# Screening of films that contain phosphorus for a target electron affinity

From 12 films that contain phosphorus, a crystal with an electron affinity of 5.06 eV, within 0.06 eV, was sought. Each candidate was calculated individually with WC in SIESTA. These calculations were performed on structures previously relaxed with PBE.

For each candidate, the band gap was already available from earlier calculations and is listed here.

```
candidate           crystal structure   film  band gap (eV)
In2SbP(11-20)                    P3m1  8.9 Å           1.08
Bi4PClO4(010)                    C2/m  3.9 Å           1.12
In5As2P3(100)                   I-4m2  8.6 Å           1.06
Al2In3As2P3(11-20)                R3m  4.1 Å           1.93
VPO4(100)                         I-4  7.9 Å           0.37
Ga2AsP(11-20)                     R3m  6.0 Å           0.38
ZnGeAsP(11-20)                    R3m  4.0 Å           1.13
AlGa2P3(11-20)                   P3m1  7.8 Å           1.26
GaBP2(11-20)                     P3m1  7.1 Å           0.95
GaAlP2(11-20)                     R3m  9.7 Å           0.95
AlP(110)                  zinc blende  5.8 Å           0.32
Al2Ga2AsP3(010)                    Cm  3.9 Å           2.00
```

Candidates were selected using the trend found earlier for films that contain phosphorus: a larger band gap mostly came with a smaller electron affinity. Starting with AlGa2P3(11-20), we obtained 4.11 eV. The value was below the target. A crystal with a smaller band gap, Ga2AsP(11-20) at 0.38 eV, was calculated next and yielded 4.80 eV. Since the value fell short of the target, the next candidate had a smaller band gap. This was AlP(110) (0.32 eV), which gave 5.06 eV. This crystal was therefore the one sought, and the search ended.